The question is at which biaxial strain in the (0001) plane the density of AlIn3As3N (P3m1) reaches 5.451 g/cm³, within 0.010 g/cm³. Calculations with GFN1-xTB in tblite provide the answer. Only the settings -1.2, 0, +1.2 and +2.4 % can be examined, as the runs are restricted to these values.

The value obtained at 0 %, the starting point, is 5.583 g/cm³. It is known that stretching a crystal usually lowers its density. As the result so far was too high, the search continued with +1.2 %, yielding 5.510 g/cm³. Drawing a straight line through the last two points suggests a setting of about +2.2 %. The calculation at +2.4 %, the nearest possible value, gives 5.456 g/cm³. That result falls within the tolerance, which brought the search to an end.